Which of 9 crystals of space group P2_1 has a formation energy of -0.393 eV/atom, within 0.040 eV/atom? We answer this by calculating one candidate at a time with PBE in SIESTA 5.4.2. Before the search, the mean atomic mass of each candidate is available. The values are these:

```
candidate	mean atomic mass (u)
CoPtSiGe	89
ScAlInN3	38
ZnCd3Se4	90
AlGaInN3	42
FePdSi2	55
Co2SiGe	55
NiRuGe2	76
YAlInN3	45
NaCaSiHO4	20
```

Previous results for crystals of space group P2_1 suggest a rule we can use here: a higher mean atomic mass mostly comes with a higher formation energy. We pick candidates accordingly.

The first candidate is ScAlInN3. Its formation energy comes out as -1.130 eV/atom.

Since we are below the target, we move to a higher mean atomic mass. FePdSi2, at 55 u, gives -0.383 eV/atom.

Hence this crystal is the one we set out to find, and the search ends.